The aim is to find which of 11 films with (11-20) faces that contain tellurium has an ionisation energy of 6.137 eV, to within 0.060 eV. The ionisation energy is calculated with r2SCAN in VASP, one candidate at a time. For each candidate, the mean nearest-neighbour distance is already known from previous calculations and is tabulated below.

```
candidate,crystal structure,film,mean nearest-neighbour distance (Å)
SnPb4Te5(11-20),R-3m,9.1 Å,3.038
Ge3Sn2Te4Se(11-20),R3m,6.4 Å,2.688
CdHgTeS(11-20),P3m1,8.7 Å,2.573
SnPbTeSe(11-20),R3m,8.8 Å,2.853
CdPbTeSe(11-20),R3m,6.4 Å,2.760
GaIn2Te2Se(11-20),P3m1,8.4 Å,2.760
SnPb4TeS4(11-20),R3m,8.5 Å,2.745
Zn2TeSe(11-20),P3m1,4.2 Å,2.424
Mg2Cd3Te5(11-20),R3m,6.9 Å,2.767
SrGeTeO6(11-20),P312,5.1 Å,1.878
MgHg2Te2S(11-20),P3m1,6.7 Å,2.603
```

For films with (11-20) faces that contain tellurium, previous results indicate that the mean nearest-neighbour distance and the ionisation energy tend to move in opposite directions, a larger mean nearest-neighbour distance mostly accompanying a lower ionisation energy. The next candidate is chosen with this in mind.

For Mg2Cd3Te5(11-20), the first candidate, the ionisation energy comes out at 5.679 eV.

Too low, so the search moves to a smaller mean nearest-neighbour distance. CdHgTeS(11-20), at 2.573 Å, yields 5.757 eV.

Since the result falls short of the target, Zn2TeSe(11-20) is chosen next for its smaller mean nearest-neighbour distance of 2.424 Å. Its value is 6.041 eV.

This is too low, so the next candidate has a smaller mean nearest-neighbour distance: SrGeTeO6(11-20), with 1.878 Å. It gives 6.240 eV.

The search was closed after four runs without a match. On the results so far and the rule guiding the search, the crystal sought should have a mean nearest-neighbour distance between 1.878 Å and 2.424 Å, yet none of the untried candidates falls within that interval. The closest value found was that of Zn2TeSe(11-20), at 6.041 eV.